### Locating a target density among crystals of space group P2_1/m that contain sulfur

Which of the 12 crystals of space group P2_1/m that contain sulfur reaches a density of 6.0 g/cm³, within 0.1 g/cm³? To answer this, LDA calculations in SIESTA are run for one candidate at a time. For every candidate, the known mean atomic mass is given in the following table.

\begin{tabular}{lr}
\hline
candidate & mean atomic mass (u) \\
\hline
In2SeS & 85 \\
PbSO3 & 57 \\
SnSeS & 77 \\
ZrSeS & 67 \\
BaSO3 & 43 \\
HfS3 & 69 \\
WSnS4 & 72 \\
ZrTe2S & 95 \\
ZrHfS4 & 66 \\
GeSeS & 61 \\
PtSeS & 102 \\
Mo2SeS3 & 61 \\
\hline
\end{tabular}

Among crystals of space group P2_1/m that contain sulfur, a higher mean atomic mass has mostly gone with a higher density in earlier results. The choice of candidates follows this trend.

First in line is ZrSeS, whose density is 5.0 g/cm³. Since the result is below the target, the next candidate has a higher mean atomic mass. The choice is SnSeS (77 u), which gives 5.5 g/cm³. From a linear estimate through the last two results, the target lies near a mean atomic mass of 87 u. The closest remaining candidate is In2SeS, at 85 u, which gives 6.1 g/cm³. Thus the crystal being looked for is found after three runs.